Calculations with r2SCAN in VASP are used to find the shear strain between [110] and [001] that brings the minimum direct gap of ScN (rock salt) to 1.179 eV, within 0.006 eV. Calculations are available only at the following settings: 0, +1.12, +2.25 and +3.38 %.

The run at 0 % comes first and gives 1.303 eV. Because the first setting lay at the limit of the range and the value came out too high, only one side is left to search. The run at +1.12 % gives 1.264 eV. A straight line through the two latest runs gives about +3.6 %. Rounded to the nearest setting, +3.38 %, the run yields 1.182 eV. The target of 1.179 eV is thus met within the tolerance, and the search stops here.